The question here is at which pressure the density of TaSe2 (R3m) reaches 9.617 g/cm³, within 0.050 g/cm³, and calculations with r2SCAN+D3(BJ) in GPAW 26.7.0 are used to answer it. At our disposal are runs at the settings 0, 2, 4, 6 and 8 GPa and at no others, and it is within this set that the answer has to be found.

At 0 GPa, the starting point, the result is 8.530 g/cm³. It is known that pressure raises the density. With the current value too low, this fixes the side on which the search must continue, and the run with 2 GPa returned 8.883 g/cm³.

Taking the last two results as lying on a straight line gives an estimate of about 6.2 GPa for the target. The closest setting available is 6 GPa, where the calculation gives 9.405 g/cm³. On a linear estimate based on the last two runs the target lies at roughly 7.6 GPa. Of the settings available, 8 GPa comes closest, and there the result is 9.617 g/cm³. That is close enough to 9.617 g/cm³, so no further run is needed.

Taken together, the runs form the sequence set out in the following table.

```json
[
  {"pressure (GPa)": 0, "density (g/cm³)": 8.530},
  {"pressure (GPa)": 2, "density (g/cm³)": 8.883},
  {"pressure (GPa)": 6, "density (g/cm³)": 9.405},
  {"pressure (GPa)": 8, "density (g/cm³)": 9.617}
]
```